Screening crystals that contain platinum for maximum atomic spin moment

Among 15 crystals that contain platinum, the one sought has a maximum atomic spin moment of 0.8 μB, allowing 0.1 μB. Its maximum atomic spin moment is obtained candidate by candidate with PBE in VASP.

Each candidate's density of states near the Fermi level, taken from earlier calculations, is shown in the following table.

| candidate | DOS within 0.2 eV of the Fermi level (states/eV per atom) |
|---|---|
| Ni2PdPt (P2/m) | 1.558 |
| Fe3Pd3Pt2 (P-4m2) | 0.886 |
| Ni2PdPt (I4/mmm) | 1.503 |
| MnCoPdPt (Pmm2) | 0.843 |
| CoCuPt2 (P-6m2) | 1.033 |
| Fe4NiPtIr2 (C2/m) | 1.054 |
| ScTaFe3Pt3 (P-4m2) | 0.609 |
| MnAlPt2 (Heusler) | 0.498 |
| CoNiPt (Imm2) | 0.987 |
| MnNi4PdPt2 (Pmm2) | 1.331 |
| FePt3B2 (Fmm2) | 0.708 |
| Ni2CuPt (P-6m2) | 1.419 |
| Fe5Pt2Ru (Cmmm) | 1.363 |
| Fe2Co3Pt3 (Pmmm) | 0.896 |
| MnFeNi4Pt2 (Pmm2) | 0.699 |

Among crystals that contain platinum, a higher density of states near the Fermi level has mostly gone with a smaller maximum atomic spin moment in earlier results, and the search uses this to choose.

1. The search opens with Fe5Pt2Ru, whose maximum atomic spin moment comes out as 2.7 μB.
2. Since the result exceeds the target, Ni2PdPt (P2/m) follows, its density of states near the Fermi level being higher at 1.558 states/eV per atom. The result is 0.8 μB.

With this result, the crystal sought has been found, and the search stops after two runs.